### The formation energy of crystals that contain calcium: looking for a target value

Which of 8 crystals that contain calcium has a formation energy of -2.423 eV/atom, within 0.070 eV/atom? To find out, the formation energy was calculated for one candidate after another with PBEsol in VASP 6.6.1. Values of the mean nearest-neighbour distance from earlier calculations are available for all the candidates and are listed in the table.

```
candidate            mean nearest-neighbour distance (Å)
CaLa2Cu2O6 (I4/mmm)                                 2.10
Ca2HfRuO6 (I4/m)                                    2.07
CaCdAsI (P-6m2)                                     2.90
Ca2PCl (P3m1)                                       2.78
CaCuSnO4 (I4mm)                                     2.04
Ca6As2TeC (P4/mmm)                                  2.90
CaVCrO4 (Imma)                                      2.03
Sr2CaSn3O9 (P4/mmm)                                 2.19
```

The choice of candidates was guided by earlier results for crystals that contain calcium, in which a larger mean nearest-neighbour distance is mostly accompanied by a higher formation energy.

1. For the first candidate, Ca2HfRuO6, the formation energy is -2.670 eV/atom.
2. The value is below the target, so the next candidate has a larger mean nearest-neighbour distance. This is Sr2CaSn3O9 (2.19 Å), which gives -2.267 eV/atom.
3. The last two results give a linear estimate of about 2.14 Å for the mean nearest-neighbour distance. Among those left, CaLa2Cu2O6 comes nearest at 2.10 Å, and its result is -2.403 eV/atom.

This is close enough to -2.423 eV/atom to meet the tolerance, so this crystal is the one that was wanted.